Which strain along [1-100] under uniaxial stress brings WSi2 (P6_222) to the wanted volume per atom

At which strain along [1-100] under uniaxial stress does WSi2 (P6_222) reach a volume per atom of 13.296 Å³, within 0.010 Å³? I worked this out with r2SCAN calculations in GPAW. Only -1.6, -0.8, 0, +0.8 and +1.6 % are available as settings for these runs.

The first run, at +1.6 %, gave 13.533 Å³. With the current value too high, and given that stretching a crystal usually gives it more volume, the sensible next step was 0 %. It produced 13.402 Å³. From a linear estimate through the last two runs, the target should be at about -1.29 %. At -1.6 %, the nearest available setting, the result was 13.270 Å³. The results at -1.6 % and 0 % bracket the target, so -0.8 % came next. That gave 13.336 Å³. Neither of the adjacent settings -1.6 % and -0.8 % gets within the tolerance, although 13.296 Å³ lies between what they give. The best of them is -1.6 %, with 13.270 Å³. By linear interpolation the target would be reached at about -1.28 %, which is not one of the available settings.

All of the runs above are collected here in the order I ran them.

\begin{tabular}{lr}
\hline
strain (\%) & volume per atom (Å³) \\
\hline
1.6 & 13.533 \\
0 & 13.402 \\
-1.6 & 13.270 \\
-0.8 & 13.336 \\
\hline
\end{tabular}